### Searching gold-doped crystals for a target substitution energy

Which of 14 gold-doped crystals has a substitution energy of 5.58 eV, within 0.30 eV? We compute the substitution energy one candidate at a time with PET-OMat-S in UPET. Below are the distances to the site's neighbours of the candidates, as found in earlier calculations.

| candidate | crystal structure | defect | mean distance to neighbours (Å) |
|---|---|---|---|
| InPd3 | I4/mmm | Au-doped, cell of 32 atoms | 2.882 |
| Mg3AlPt2 | Fd-3m | Au-doped, cell of 24 atoms | 2.878 |
| In7Pd3 | Im-3m | Au-doped, cell of 40 atoms | 2.906 |
| Ca2SnO4 | Pbam | Au-doped, cell of 28 atoms | 2.189 |
| MgSe | zinc blende | Au-doped, cell of 54 atoms | 2.651 |
| Si | diamond | Au-doped, cell of 54 atoms | 2.422 |
| CoNiSi4 | P4/mmm | Au-doped, cell of 24 atoms | 2.507 |
| Nb3Ir | Pm-3n | Au-doped, cell of 32 atoms | 2.935 |
| LiPd2Sn | Heusler | Au-doped, cell of 32 atoms | 2.804 |
| MgZn2O3 | P3m1 | Au-doped, cell of 36 atoms | 2.288 |
| NaZnSb | P4/nmm | Au-doped, cell of 24 atoms | 2.871 |
| Li2GaRh | F-43m | Au-doped, cell of 32 atoms | 2.677 |
| Co2PdPtSi2 | P-4m2 | Au-doped, cell of 24 atoms | 2.675 |
| MgZnO2 | Pmmm | Au-doped, cell of 48 atoms | 2.302 |

The choice is guided by earlier results for gold-doped crystals: where the distance to the site's neighbours is larger, the substitution energy is mostly lower.

1. The first candidate is Au-doped Nb3Ir, with a substitution energy of 1.40 eV.
2. Below the target, hence Au-doped CoNiSi4 next, whose distance to the site's neighbours of 2.507 Å is smaller. Result: 2.06 eV.
3. Since the value is too low, we pick Au-doped Ca2SnO4 with its smaller distance to the site's neighbours (2.189 Å) and obtain 5.38 eV.

The target, 5.58 eV, is met within tolerance, so the search ends with this crystal after three runs.